The task is to find the biaxial strain in its plane at which the maximum zone-centre phonon frequency without LO shift of WAsBr (single layer) reaches 275.4 cm⁻¹, within 0.5 cm⁻¹. We answer this with r2SCAN calculations in VASP 6.6.1. The available settings are 0, +0.5, +1 and +2 %. Calculations at any other setting cannot be requested.

A first run at 0 % yields 280.4 cm⁻¹. The first run used the setting at one end of the available range, and its result was too high. That leaves only the settings on one side, so the workflow moves on to +1 %, which gives 275.6 cm⁻¹. This meets the target within the tolerance, and the search is complete after two runs.